The task is to find which of 13 crystals that contain gallium has a band gap of 3.46 eV, within 0.10 eV. For this, the band gap of one candidate after another is calculated with SCAN, using GPAW. Before these calculations, the crystal structures had been relaxed with PBE. The table below gives the known mean atomic mass of all candidates.

```
candidate    structure  mean atomic mass (u)
Al5GaSbP5           Cm                    40
GaIn3S6             R3                    61
GaSb             I-4m2                    96
ScAlGaInO6          R3                    35
Al3Ga3AsP5          P1                    43
ScAl2GaN4           Cm                    28
AlGa2P3           Imm2                    43
Al2Ga        CdI2 type                    41
Ga2Tl2Te3Se       Cmcm                   126
AlGaSbAs           R3m                    73
Al2Ga3AsP4        Imm2                    46
Ga2Tl2Te3Se       Fmm2                   126
GaInN2          Pmn2_1                    53
```

For crystals that contain gallium, the mean atomic mass and the band gap have mostly moved in opposite directions in earlier results: a higher mean atomic mass went with a smaller band gap. The next candidate is chosen on this basis.

The first candidate is AlGa2P3, for which a band gap of 1.97 eV is obtained. This result is too low, so a crystal with a lower mean atomic mass is chosen next: ScAl2GaN4, whose mean atomic mass is 28 u. It gives 3.42 eV. The target, 3.46 eV, is met within the tolerance, so the search ends with this crystal after two runs.